Task: determine the strain along [001] under uniaxial stress for which the volume per atom of AlIn (P4/mmm) equals 22.406 Å³ to within 0.009 Å³, using PBE calculations in VASP 6.6.1. The runs are restricted to 0, +1.5, +3 and +4.5 %, and no other settings are available.

Starting at 0 %, the calculation gives 22.220 Å³. So far the result is too low, and stretching a crystal usually gives it more volume. This points to +1.5 %, where we obtain 22.275 Å³. A straight line through the two latest results meets the target near +5.1 %, so the next run is at +4.5 %: 22.401 Å³. This falls within the tolerance, which ends the search.

The runs described above are collected in the following table, in the order they were performed.

| strain (%) | volume per atom (Å³) |
|---|---|
| 0 | 22.220 |
| 1.5 | 22.275 |
| 4.5 | 22.401 |